Target: mean nearest-neighbour distance of 2.540 Å (tolerance 0.010 Å). Candidates: 13 crystals that contain nickel. Method: MACE-MPA-0, MACE, one candidate per run.

Each candidate is listed with its known mean atomic mass.

```
candidate          structure  mean atomic mass (u)
Al2Ni2Cu                P3m1                  47.0
Co3Ni4Cu3               P3m1                  60.2
AlNiCu3                   Cm                  55.3
CaNiH3      cubic perovskite                  20.4
Al3NiPtRh               P4mm                  72.9
Ba2NiI2Cl4            I4/mmm                  81.0
Ni4WMo3                P-6m2                  88.3
Co3Ni2Si10              C2/m                  38.3
ZnNi2Ge              Heusler                  63.8
HfZn5Ni               P4/mmm                  80.6
KIn9Ni2               P6/mmm                  99.2
Fe5Co2Ni3             P4/mmm                  57.3
Ni3Se4                  C2/m                  70.3
```

In earlier results for crystals that contain nickel, mean atomic mass and mean nearest-neighbour distance mostly rise together: a higher mean atomic mass means a larger mean nearest-neighbour distance. This informs which candidate is tried. The first candidate is HfZn5Ni. Its mean nearest-neighbour distance is 2.569 Å. Above target. A candidate with a lower mean atomic mass is taken: Al3NiPtRh, mean atomic mass = 72.9 u, giving 2.561 Å. Fitting a straight line to the last two points gives a mean atomic mass of about 52.7 u. AlNiCu3, at 55.3 u, is the nearest match left. It yields 2.543 Å. The crystal sought has been found, after three runs.